## Looking among crystals of three elements for one with a given longitudinal speed of sound

Here 12 crystals of three elements are screened for a longitudinal speed of sound of 4.54 km/s, with a tolerance of 0.10 km/s, by calculating one candidate after the other with MACE-MPA-0 in MACE.

The mean atomic mass is already known for every candidate and is listed below.

| candidate | structure | mean atomic mass (u) |
|---|---|---|
| Cr3FeO6 | R3 | 31 |
| NbSiC2 | P3m1 | 36 |
| LiAgGe | P6_3/mmc | 62 |
| AlGa5N6 | Cm | 38 |
| Zn8Se3S5 | P3m1 | 58 |
| InNi2Cu | P4/mmm | 74 |
| Ti3NbO8 | Cm | 30 |
| MnFePt6 | I4/mmm | 160 |
| Ti2CuAg | P4mm | 67 |
| ScNbO4 | C2/c | 34 |
| GdYO2 | R3m | 70 |
| Ga2SiSe | I-42d | 62 |

Since earlier results for crystals of three elements show that a higher mean atomic mass mostly comes with a lower longitudinal speed of sound, that relation is used to decide which candidate to try. The first candidate is InNi2Cu, and its longitudinal speed of sound comes out at 4.88 km/s. Being too high, this calls for a candidate with a mean atomic mass that is higher. MnFePt6, at 160 u, gives 4.58 km/s. This crystal fits the requirement, so no further candidates need to be checked.